Among 8 films with (10-10) faces, the aim was to find one whose surface energy is 1.10 J/m², give or take 0.10 J/m². Each candidate was calculated in turn with PET-OMat-S, using UPET 0.3.1. The table below gives the mean nearest-neighbour distance for each candidate, taken from earlier calculations.

```
candidate       crystal structure    film  mean nearest-neighbour distance (Å)
NiTe(10-10)             NiAs type  13.8 Å                                2.608
InNi(10-10)                P6/mmm   7.5 Å                                2.596
Ga5InN6(10-10)               P31m   9.7 Å                                1.935
Zr2TaC3(10-10)              P-3m1  11.2 Å                                2.191
Ti2CN(10-10)                P-3m1  10.4 Å                                2.103
HfNi2Sb(10-10)           P6_3/mmc  11.0 Å                                2.496
TiTaC2(10-10)                R-3m   3.6 Å                                2.073
MgTe(10-10)              wurtzite   4.0 Å                                2.743
```

For films with (10-10) faces, previous results suggest that where the mean nearest-neighbour distance is larger, the surface energy is mostly lower. I let that guide the search. First up was MgTe(10-10), at 0.25 J/m². Being below the target, this pointed towards a smaller mean nearest-neighbour distance, so I took HfNi2Sb(10-10) next, with a mean nearest-neighbour distance of 2.496 Å, and got 1.94 J/m². Fitting a straight line to the last two results gives a mean nearest-neighbour distance of 2.619 Å or so for the target. Among the rest, NiTe(10-10) is closest at 2.608 Å, and its value came to 0.45 J/m². A linear estimate based on the last two runs points to a mean nearest-neighbour distance of about 2.559 Å, so I took InNi(10-10), whose mean nearest-neighbour distance of 2.596 Å is the nearest remaining. It gave 1.04 J/m². So this is the crystal in question, and the search ended after four runs.